Here the aim was a work function of 2.062 eV, within 0.100 eV, among 14 films with (001) faces that contain oxygen. Each candidate was calculated in turn at the PBEsol level in GPAW 26.7.0.

As a starting point, the following table gives the mean nearest-neighbour distance of each candidate from earlier calculations.

| candidate | crystal structure | film | mean nearest-neighbour distance (Å) |
|---|---|---|---|
| Ba2IrO4(001) | I4/mmm | 13.2 Å | 2.211 |
| VCr2O6(001) | P4_2/mnm | 8.6 Å | 1.793 |
| GeO2(001) | I4_1/amd | 4.6 Å | 1.911 |
| ZrHfS2O2(001) | – | 7 Å, S at the surface | 2.171 |
| Mg3Ni2O5(001) | – | 10 Å, Ni at the surface | 2.069 |
| Mn2CdO3(001) | – | 7 Å, Mn at the surface | 2.196 |
| MgZn2O3(001) | Immm | 4.5 Å | 2.078 |
| Mg3Cu2O5(001) | – | 10 Å, Cu at the surface | 2.106 |
| NiO(001) | rock salt | 10.2 Å | 1.984 |
| Ir2SnO6(001) | – | 10 Å, Sn at the surface | 1.959 |
| VO2(001) | rutile | 5.6 Å | 1.776 |
| IrO2(001) | rutile | 4.7 Å | 1.895 |
| RuO2(001) | Pa-3 | 4.8 Å | 1.866 |
| SrCaCuO3(001) | – | 12 Å, Sr at the surface | 2.083 |

Among films with (001) faces that contain oxygen, a larger mean nearest-neighbour distance has mostly gone with a smaller work function in earlier results. The search was guided by this relation. With NiO(001) as the first candidate, the work function is 4.414 eV. With the value above the target, we turned to Ba2IrO4(001), whose mean nearest-neighbour distance is larger at 2.211 Å, giving 2.007 eV. The search among crystals stopped here, with the sought crystal identified after two runs.